The aim is to find which of 12 crystals of space group P4/mmm that contain tungsten has a density of 11.53 g/cm³, within 0.30 g/cm³. The density is calculated with MACE-MPA-0 in MACE, one candidate at a time.

The following table lists the candidates together with their known mean atomic mass.

```
candidate  mean atomic mass (u)
AlW                       105.4
NbWSi4                     64.8
Al5CoW2                    70.2
Ta2RuW                    161.7
TaWSi4                     79.5
Ta2CuW                    152.3
TaNb2WC4                   74.8
WSnO4                      61.1
W2SeO9                     49.2
Ta3Al5W2                  104.5
Ta3W                      181.7
RuWN2                      78.2
```

Previous work on crystals of space group P4/mmm that contain tungsten indicates that a higher mean atomic mass usually accompanies a higher density. This relation helps decide which candidate to try next. For Ta3W, the first candidate, the result is 17.02 g/cm³. Since the last result is too high, AlW is chosen next for its lower mean atomic mass of 105.4 u. The calculation gives 11.38 g/cm³. This is the crystal the search was looking for, so no further candidates need to be checked.